Target: a minimum direct gap of 2.945 eV (within 0.020 eV) for AlGa3O6 (Cm). The pressure is varied and each setting is calculated with rVV10 in Quantum ESPRESSO 7.5. Before these calculations, all structures had been relaxed with PBEsol. The entries for this crystal cover 0, 3, 6, 9 and 12 GPa and no other settings.

The first run, at 0 GPa, gives 2.708 eV. Because the first run, at the end of the range, gave too low a value, all remaining candidates lie on one side. The next is 3 GPa, with a result of 2.836 eV. The last two results, joined by a straight line, point to about 5.6 GPa. At 6 GPa, the nearest setting, the result is 2.957 eV. The setting 6 GPa meets the target, giving 2.957 eV.